Which of 10 sheets that contain lead has an electron affinity of 2.687 eV, within 0.070 eV? The electron affinity is calculated for one candidate at a time with r2SCAN+rVV10 in VASP. The calculations start from structures that had been relaxed with rev-vdW-DF2. The band gap of each candidate is known from earlier calculations and is listed in the following table.

| candidate | form | band gap (eV) |
|---|---|---|
| PbC2O4 | 2 layers | 3.2 |
| PbBi2Te4 | parallel, Te over Bi | 1.0 |
| PbBi2Se4 | 2 layers | 0.7 |
| PbBrF | 2 layers | 3.2 |
| Sn2PbO3 | 2 layers | 1.7 |
| PbSb2Te4 | 2 layers | 0.5 |
| PbO | 4 layers | 2.1 |
| SnPbO2 | 2 layers | 1.6 |
| PbBr2 | 2 layers | 3.1 |
| GePbO2 | 2 layers | 2.3 |

In sheets that contain lead, as earlier results show, those with a larger band gap mostly have a smaller electron affinity. The search is directed accordingly.

The search begins with PbBi2Te4. Its electron affinity is 4.315 eV.

Because this is too high, the search moves to PbBr2, a crystal with a larger band gap of 3.1 eV. Its result is 4.173 eV.

With the result above the target, we continue with PbC2O4, whose band gap is larger at 3.2 eV. It gives 2.732 eV.

This crystal matches the target of 2.687 eV within the tolerance and is the one that was looked for.